We searched among 13 crystals that contain sulfur for one with a band gap of 3.30 eV, within 0.10 eV, calculating the band gap of one candidate at a time with HSE06 in VASP. The structures used here had first been relaxed with a different method, PBEsol. The known mean atomic mass of each candidate is given below.

| candidate | structure | mean atomic mass (u) |
|---|---|---|
| SrLa3As3S | P-6m2 | 95.15 |
| MgIn2S4 | spinel | 54.60 |
| Zn2TeS | P-4m2 | 72.60 |
| Zn3Be3Se5S | P3m1 | 54.17 |
| LiMnS2 | C2/m | 31.50 |
| Cd4SnS6 | Cc | 69.16 |
| NaBS2 | P2_1/c | 24.48 |
| Pb4Se3S | Pmm2 | 137.22 |
| MnS | Cmc2_1 | 43.50 |
| PdPtTeSeS2 | P1 | 95.37 |
| Zn5Hg2TeS6 | R3m | 74.86 |
| Be4CdS5 | I-4m2 | 30.88 |
| BaLa3As3S | P-6m2 | 101.36 |

For crystals that contain sulfur, earlier results indicated that a higher mean atomic mass mostly went with a smaller band gap. We used this to choose among the candidates. We began with Be4CdS5 and obtained 3.81 eV. Being too high, the result led to the choice of MnS, a crystal with a higher mean atomic mass of 43.50 u, which yielded 3.52 eV. The linear estimate from the last two runs was a mean atomic mass of about 53.07 u. Among the crystals left, Zn3Be3Se5S, at 54.17 u, was nearest, and its calculation gave 3.27 eV. With the value inside the tolerance around the target of 3.30 eV, this crystal was the answer, found after three runs.